Here we have 13 crystals that contain aluminium, and we look for one with a band gap of 2.123 eV, within 0.100 eV. The band gap is calculated for one candidate at a time with LDA in ABINIT 10.8.3. The crystal structures themselves come from an earlier relaxation with PBEsol, a separate method.

Here is the mean atomic mass of each candidate, which is already known:

| candidate | mean atomic mass (u) |
|---|---|
| ScAlP2 (P3m1) | 33.5 |
| Al2GaAsP2 (P3m1) | 43.4 |
| NbAlO4 (P-4m2) | 30.6 |
| ScAlB2N4 (Pm) | 18.7 |
| BaZrAl2O6 (I-42m) | 37.9 |
| HfAlPd2 (Heusler) | 104.6 |
| Al7InN8 (Cmmm) | 26.0 |
| YAlS3 (R-3c) | 42.4 |
| HfAlPd2 (P6_3/mmc) | 104.6 |
| Al7InN8 (P3m1) | 26.0 |
| SrHfAl2O6 (P4/mmm) | 41.6 |
| Ta3AlC (Pm-3m) | 116.4 |
| AlIn3P4 (P-43m) | 61.9 |

Earlier results tell us something useful about crystals that contain aluminium: when the mean atomic mass is higher, the band gap is mostly smaller. This guides which candidate we pick. First we calculate BaZrAl2O6 and get a band gap of 3.000 eV. We are above the target, which points to a higher mean atomic mass. The next candidate is AlIn3P4, with a mean atomic mass of 61.9 u, and it gives 1.074 eV. With a straight line through the last two results, the target should be at a mean atomic mass of about 48.8 u. Nearest to that among the rest is Al2GaAsP2, at 43.4 u, which gives 1.106 eV. That is too low, so next we try a crystal with a lower mean atomic mass: SrHfAl2O6, whose mean atomic mass is 41.6 u. It gives 2.123 eV. This is the one we were after, with the target of 2.123 eV met, and the search ends after four runs.